This memo tracks a search on TiWO5 (Pmn2_1). The biaxial strain in the (001) plane is varied until the minimum direct gap is 2.29 eV within 0.02 eV. All runs use r2SCAN in the unnamed code. All geometries come from a prior relaxation with PBE. The run grid is fixed at -1, -0.5, 0, +0.5 and +1 %. Points between these settings cannot be run.

The first run is at 0 %. It gives 2.19 eV. The result falls short. A second setting is needed to see the slope. At −1 % we get 1.99 eV. By a straight line through the last two results, the target lies at about +0.50 %. Closest setting: +0.5 %. It gives 2.29 eV. That meets the target of 2.29 eV within the tolerance. No further runs are needed.